This search looks among 12 crystals of space group P-62m for one with a transverse speed of sound of 0.73 km/s, within 0.07 km/s. Candidates are calculated one by one with PET-OMat-S in UPET 0.3.1. The volume per atom of every candidate is known from earlier calculations. We list them below.

| candidate | volume per atom (Å³) |
|---|---|
| TiCrB | 11.042 |
| Fe6SiSn2 | 14.150 |
| Cs5AgSe3 | 48.099 |
| GaPd2 | 15.098 |
| HfZnGa | 17.183 |
| YMgPt | 21.448 |
| Co3W3SiGe2 | 13.233 |
| Zr6GaTe2 | 21.956 |
| NbRuB | 12.444 |
| TaN | 11.559 |
| Sc3Al3Ga2Ru | 17.843 |
| NbWSi | 15.671 |

For crystals of space group P-62m, earlier results link the volume per atom and the transverse speed of sound. A larger volume per atom mostly means a lower transverse speed of sound. The choice of candidates follows this rule.

The search begins with HfZnGa. Its transverse speed of sound is 2.28 km/s.

Too high. A crystal with a larger volume per atom is next. Zr6GaTe2 has 21.956 Å³ and gives 2.52 km/s.

This goes against the rule of thumb. Zr6GaTe2 moved the result away from the target, so other factors besides the volume per atom matter. The search continues. Since the value is too high, we move to a larger volume per atom. The candidate is Cs5AgSe3 (48.099 Å³), which gives 0.72 km/s.

This crystal is the one we looked for. The search ends here.